Here we have 13 crystals of space group P4/nmm that contain fluorine, and we want the one whose lattice parameter a is 4.116 Å, within 0.020 Å. We'll compute lattice parameter a candidate by candidate with PET-OMAD-S in UPET. What we do know up front is the mean atomic mass of every candidate:

| candidate | mean atomic mass (u) |
|---|---|
| CaAgTeF | 73.6 |
| BaAuSF | 96.3 |
| LaOF | 58.0 |
| BaIF | 94.4 |
| BaAgTeF | 97.9 |
| SrIF | 77.8 |
| BaBrF | 78.7 |
| SrAgTeF | 85.5 |
| SrBrF | 62.2 |
| CaClF | 31.5 |
| SrZnSbF | 73.4 |
| BaZnAsF | 74.2 |
| CaZnSbF | 61.6 |

Here's a helpful pattern: among crystals of space group P4/nmm that contain fluorine, the mean atomic mass and the lattice parameter a tend to rise together. A higher mean atomic mass mostly means a larger lattice parameter a. Our first calculation is for BaZnAsF, and it gives 4.202 Å. Too high. Next is SrBrF, whose mean atomic mass is lower at 62.2 u, and it gives 4.169 Å. Since the result is above the target, we pick LaOF with its lower mean atomic mass of 58.0 u. That gives 3.962 Å. A linear estimate from the last two runs points to a mean atomic mass of around 61.1 u. So next is CaZnSbF, at 61.6 u, and the result is 4.117 Å. That's within the tolerance of the target, so we have found our crystal.